Locating the share of Hg replaced by Mg that gives CdHg3SeS3 (Amm2) a chosen lattice parameter b

Calculations with r2SCAN, run in VASP, are used to find the share of Hg replaced by Mg at which CdHg3SeS3 (Amm2) has a lattice parameter b of 8.3563 Å to within 0.0100 Å. Calculations are restricted to 0, 33.3, 66.7 and 100 %, with no values in between.

At 100 %, the first result is 8.1964 Å.

The search began at one end of the range, where the value came out too low. Moving to the only side left, 66.7 % gives 8.3114 Å.

The direction is right, the step too small. A run further on, at 33.3 %, yields 8.3579 Å.

That is close enough to 8.3563 Å, and the search finishes here.